**Screening crystals that contain oxygen by minimum direct gap**

Among 14 crystals that contain oxygen, the aim is to find one with a minimum direct gap of 3.544 eV, within 0.200 eV, by calculating the minimum direct gap with PBE+D3(BJ) in Quantum ESPRESSO 7.5 for one candidate after another. Listed below is the volume per atom of each candidate, taken from earlier calculations.

| candidate | volume per atom (Å³) |
|---|---|
| MgCdH4O4 (C2/m) | 9.017 |
| PbO (Pbcm) | 19.439 |
| AlInO3 (R3m) | 11.962 |
| LaLuO3 (P3m1) | 14.281 |
| SrO2 (I4/mmm) | 14.027 |
| MgZnO2 (R-3m) | 9.614 |
| AlHO2 (Pnnm) | 7.000 |
| Li2MgO2 (P-3m1) | 8.290 |
| CdSi2PbO7 (C2) | 12.757 |
| MgO (wurtzite) | 11.843 |
| La2O3 (P-3m1) | 16.299 |
| SiO2 (rutile) | 7.903 |
| LiSe2ClO2 (Imm2) | 21.933 |
| CaH2O2 (P-3m1) | 10.641 |

Among crystals that contain oxygen, a larger volume per atom has mostly gone with a smaller minimum direct gap in earlier results, and this guides the search.

The search starts with CaH2O2, which gives 4.315 eV.

That is too high, so a crystal with a larger volume per atom comes next: AlInO3, whose volume per atom is 11.962 Å³. It gives 0.742 eV.

Linear estimation from the last two results suggests a volume per atom of about 10.926 Å³. Nearest among those left is MgO, with 11.843 Å³, which gives 3.527 eV.

Since this is within the tolerance of the target value, this crystal is the one that was looked for, found after three runs.